Dependence of the lattice parameter c of Ni3Ag2SbO8 (R-3m) on the pressure and search for a target value

Calculations with PBEsol, performed in VASP, are used to find the pressure that brings the lattice parameter c of Ni3Ag2SbO8 (R-3m) to 15.2933 Å within 0.0040 Å. Runs can be carried out at 0, 4, 8 and 12 GPa and at no other settings.

The first calculation, at 0 GPa, gives 15.3530 Å. Because pressure usually shortens the lattice parameters, and the current value is too high, the search was moved to 4 GPa. There, 15.3142 Å was obtained.

A linear estimate from the last two runs places the target at about 6.2 GPa. The calculation is therefore performed at 8 GPa, the closest available setting, and yields 15.2924 Å. The result therefore agrees with the target of 15.2933 Å within the tolerance, so no further runs were made. In total, three runs were required.

For reference, the full sequence of runs is provided in the table that follows.

```
pressure (GPa)    c (Å)
0               15.3530
4               15.3142
8               15.2924
```